# A chosen uniaxial stress for BaSrTi2O6 (Pm), reached by varying the strain along [100] under uniaxial stress

The target for BaSrTi2O6 (Pm) is a uniaxial stress of 1.117 GPa, within 0.200 GPa. The setting to find is the strain along [100] under uniaxial stress, and PBE calculations in GPAW 26.7.0 are used for it. Keep in mind that runs are restricted to -3, -1.5, +1.5 and +3 %.

At +1.5 %, the result is 0.583 GPa. The value so far is too low. Since more stretching needs more tensile stress, the next setting to try is +3 %. It gives 1.053 GPa. This meets the target, and we stop.